The ionisation energy across films that contain aluminium and the search for a target value

Which of 12 films that contain aluminium has an ionisation energy of 5.2 eV, within 0.1 eV? The ionisation energy is calculated for one candidate at a time with HSE06@PBE in GPAW 26.7.0. Relaxation of the crystal structures had been carried out earlier, with r2SCAN.

Values of the band gap are already available for all candidates from earlier calculations and are summarized in the following table.

| candidate | crystal structure | film | band gap (eV) |
|---|---|---|---|
| GaAlN2(100) | Pca2_1 | 5.4 Å | 3.41 |
| AlIn2As3(010) | Imm2 | 18.9 Å | 1.33 |
| InAlN2(11-20) | R3m | 8.3 Å | 1.83 |
| Al2CO(11-20) | P-6m2 | 8.6 Å | 3.29 |
| AlBN2(11-20) | R3m | 5.7 Å | 3.95 |
| Al2BAsP2(100) | I-4m2 | 3.6 Å | 2.51 |
| AlInAs2(11-20) | R3m | 6.3 Å | 1.06 |
| AlGa2As2P(010) | Imm2 | 4.0 Å | 2.48 |
| AlSb(110) | zinc blende | 13.1 Å | 1.27 |
| AlGa4As5(11-20) | R3m | 4.0 Å | 2.32 |
| GaAlAs2(010) | Cm | 8.0 Å | 2.26 |
| TaAlO4(110) | I4_1md | 4.6 Å | 5.75 |

For films that contain aluminium, earlier results indicate that the ionisation energy is mostly higher when the band gap is larger. The search makes use of this.

The first candidate is AlBN2(11-20), with an ionisation energy of 6.2 eV. Since the result is too high, the next candidate should have a smaller band gap. We choose Al2BAsP2(100), with 2.51 eV, and obtain 5.6 eV. A linear estimate from the last two results places the target near a band gap of 1.55 eV. The closest remaining candidate is AlIn2As3(010) (1.33 eV), which yields 5.3 eV. For AlIn2As3(010) we obtain 5.3 eV, which meets the target after three runs.